Target: a density of 4.235 g/cm³ for MgZnO2 (R3m), with a tolerance of 0.006 g/cm³. The setting to vary is the biaxial strain in the (10-10) plane, and the calculations use rigid-ion Morse in LAMMPS. We can only run the calculations at -2, -1, 0, +1 and +2 %.

Run one is at -2 %. It gives 4.324 g/cm³. So far the result is too high. We know that stretching a crystal usually lowers its density, so the next run uses -1 %. It gives 4.287 g/cm³. From the last two runs, a linear estimate points to +0.4 %. Rounding to the nearest available setting, we run at 0 % and obtain 4.252 g/cm³. Right direction, but still short. Going on to +2 % gives 4.190 g/cm³. A linear estimate based on the last two runs gives +0.5 %. Next is +1 %, the closest available setting, with a result of 4.220 g/cm³. No setting meets the tolerance. The target 4.235 g/cm³ falls between 0 % and +1 %, two neighbouring settings, and the closer of the two is +1 % at 4.220 g/cm³. Interpolating linearly between them gives about +0.5 %.

All runs so far are collected in the following table, in chronological order.

```
strain (%)  density (g/cm³)
-2                    4.324
-1                    4.287
0                     4.252
2                     4.190
1                     4.220
```